Going through crystals of space group Amm2 for one with the wanted band gap

Which of these 13 crystals of space group Amm2 has a band gap of 1.772 eV, give or take 0.100 eV? We work through them one by one with PBE0@PBE runs in GPAW 26.7.0. Structures come from an earlier relaxation with PBEsol. For guidance, the mean atomic mass of each candidate, already known:

```
candidate    mean atomic mass (u)
NbPb2SbO6                    72.5
AlGaB2N4                     21.8
MgZn2CdO4                    41.4
CaZr3Pb2O9                   58.1
Zr2InTlO6                    59.8
Mg7ZnTe2Se6                  60.3
Zr3HfSe8                     90.3
MgZnCd2O4                    47.3
NaNbO3                       32.8
Mg7HgTe2Se6                  68.7
RbNbO3                       45.3
K2TaNbO6                     44.8
KYHf2S6                      67.7
```

Among crystals of space group Amm2, a higher mean atomic mass mostly goes with a smaller band gap in earlier results. We use that to guide the choice.

Starting with AlGaB2N4: 5.080 eV. Too high, so we chose Mg7HgTe2Se6, with a higher mean atomic mass of 68.7 u. It gives 2.995 eV. The last result is above the target, so the search moves to a higher mean atomic mass. Zr3HfSe8, with 90.3 u, gives 1.711 eV. This is the crystal we were looking for, found after three runs.